The task is to find, among 10 films that contain arsenic, one with an ionisation energy of 5.545 eV ± 0.040 eV. Candidates are calculated one after another with r2SCAN in VASP.

Earlier calculations give the band gap for every candidate, as the following table shows.

| candidate | crystal structure | film | band gap (eV) |
|---|---|---|---|
| Al2BAs3(010) | Imm2 | 5.7 Å | 0.3 |
| SrZnAsF(100) | P4/nmm | 4.1 Å | 1.3 |
| CdGeAs2(110) | I-42d | 4.3 Å | 1.1 |
| Al4As3P(010) | Cm | 9.9 Å | 2.0 |
| In3Sb2As(100) | I-4m2 | 4.5 Å | 1.1 |
| Ga2InAs2P(100) | Imm2 | 8.1 Å | 1.5 |
| Ga2In3As5(100) | Imm2 | 6.3 Å | 0.7 |
| Al2AsP(100) | Pmn2_1 | 7.9 Å | 2.2 |
| AlGaInAs3(010) | Imm2 | 8.2 Å | 1.3 |
| Ga3As2P(100) | I-4m2 | 4.0 Å | 1.9 |

The choice of candidates is guided by a trend seen in earlier results for films that contain arsenic: where the band gap is larger, the ionisation energy is mostly higher as well.

We start with Ga2In3As5(100). Its ionisation energy comes out as 5.214 eV. Since the value is too low, the next crystal should have a larger band gap. The choice is CdGeAs2(110), at 1.1 eV, and it yields 5.538 eV. This value satisfies the tolerance, and the search among the crystals stops with this one.